The thickness of a film with (100) faces at which NiPtSi2 (Pmn2_1) attains a density of states near the Fermi level of 0.347 states/eV per atom, within 0.002 states/eV per atom, is sought through calculations with PBEsol in GPAW. Results are available solely for 3.5, 7, 10.5 and 14 Å.

At 3.5 Å the result is 0.753 states/eV per atom. Since the result at the extreme setting was already too high, the search continues on the one remaining side with 10.5 Å, which gives 0.353 states/eV per atom. The last step went the right way but not far enough, so 14 Å is next, giving 0.348 states/eV per atom. The result matches the target of 0.347 states/eV per atom within the tolerance, so the search ends after three runs.